There are 11 films with (111) faces to choose from, and the goal is a surface energy of 1.611 J/m² within 0.060 J/m². Candidates are calculated in turn with PBEsol in VASP 6.6.1. The table lists the mean nearest-neighbour distance for each candidate, as obtained in earlier calculations.

| candidate | crystal structure | film | mean nearest-neighbour distance (Å) |
|---|---|---|---|
| Ni3Pt(111) | Cu3Au type | 8.3 Å | 2.5045 |
| CoSi2(111) | fluorite | 18.4 Å | 2.2912 |
| Ni3Si(111) | Cu3Au type | 8.0 Å | 2.4185 |
| Fe3Ni(111) | Cu3Au type | 10.0 Å | 2.4562 |
| NiCu3(111) | Cu3Au type | 4.1 Å | 2.4205 |
| AgPt3(111) | Cu3Au type | 4.5 Å | 2.7165 |
| TiZn3(111) | Cu3Au type | 8.9 Å | 2.6165 |
| Mg2Si(111) | antifluorite | 18.3 Å | 2.7154 |
| Al3Rh(111) | Cu3Au type | 6.7 Å | 2.6558 |
| LiGa3(111) | Cu3Au type | 7.0 Å | 2.8226 |
| Cd3Ni(111) | Cu3Au type | 7.1 Å | 2.7804 |

For films with (111) faces, earlier results link a larger mean nearest-neighbour distance to a lower surface energy in most cases. This is used to pick the next candidate. The first candidate is Al3Rh(111), with a surface energy of 0.935 J/m². Since the value falls short, a candidate with a smaller mean nearest-neighbour distance comes next. That is Ni3Pt(111) (2.5045 Å), which gives 2.086 J/m². From the last two results, the linear estimate is a mean nearest-neighbour distance of about 2.5669 Å. Among those left, TiZn3(111) is nearest with 2.6165 Å. It gives 1.601 J/m². That matches the target within the tolerance, so the search stops with this crystal.